This memo sets out a search for the isotropic strain giving RbBr (rock salt) a volume per atom of 37.8 Å³ within 0.2 Å³, using PBEsol calculations in the unnamed plane-wave code. Only the settings -3, -2, -1.5, -1, 0, +0.5, +1, +1.5, +2 and +3 % are available for calculation.

At +1.5 % the result is 41.9 Å³. The result stands too high, and a stretched lattice has more volume per atom. On that basis +1 % is chosen next and gives 41.3 Å³. A straight line through the last two runs reaches the target at about −1.92 %. The nearest available setting is −2 %, which gives 37.7 Å³. The result is within tolerance of the target of 37.8 Å³, and the search closes here.

All calculations referred to above are set out below in the order performed.

```json
[
  {"strain (%)": 1.5, "volume per atom (Å³)": 41.9},
  {"strain (%)": 1, "volume per atom (Å³)": 41.3},
  {"strain (%)": -2, "volume per atom (Å³)": 37.7}
]
```